At which biaxial strain in the (0001) plane does the density of Co2NiPd (R-3m) reach 9.690 g/cm³, within 0.020 g/cm³? I answered this with MACE-MPA-0 calculations in MACE 0.3.16. The only settings available for runs are -3, -2, -1 and 0 %.

At 0 % the result is 9.568 g/cm³. The result so far is too low. Since stretching a crystal usually lowers its density, I moved to -2 %, which gives 9.825 g/cm³. By a straight line through the two latest results the target lies at about -0.9 %. At -1 %, the closest available, I get 9.694 g/cm³. That is close enough to 9.690 g/cm³, so I ended the search here.